# Finding the thickness of a film with (11-20) faces at which CdGeN2 (R3m) reaches a target surface energy

We determine at what thickness of a film with (11-20) faces the surface energy of CdGeN2 (R3m) comes to 0.55 J/m² within a tolerance of 0.01 J/m². The calculations are carried out with PBE in VASP. Only the settings 5, 6.7, 8.4 and 10 Å are admissible in the runs, which means that the search proceeds over these values alone.

At 5 Å, the starting point of the search, the result is 0.74 J/m². The extreme setting used in the first run produced a value that was too high, which leaves only one side of the range open. The run with 6.7 Å follows and gives 0.55 J/m². Since this falls inside the tolerance, the search ends, after two runs in total.